Searching crystals of space group Cmcm for a given formation energy

The question is which of 12 crystals of space group Cmcm has a formation energy of -2.9547 eV/atom, within 0.1000 eV/atom. The formation energy is calculated with PBE in VASP, for one candidate at a time. For each candidate, the mean nearest-neighbour distance is already known from earlier calculations. The following table gives these values.

```
candidate,mean nearest-neighbour distance (Å)
Cs2AgBi,3.3877
K2CuSb,3.0614
Cd2SnF6,2.4108
NbPO4,1.6378
CrB,1.9664
TaNbS5,2.3309
FeBi,2.7589
NaBF4,1.5710
NaMgVO4,1.8400
NaFeF3,2.1386
LaY2NbO7,2.1080
Zr2NbN3,2.2418
```

The choice is guided by earlier results. For crystals of space group Cmcm, those with a larger mean nearest-neighbour distance mostly show a higher formation energy. The search starts with Zr2NbN3. It gives -1.5019 eV/atom. Since this is too high, NaBF4 is chosen next. Its mean nearest-neighbour distance, 1.5710 Å, is smaller. It gives -2.9424 eV/atom. This crystal is the one sought. The search took two runs.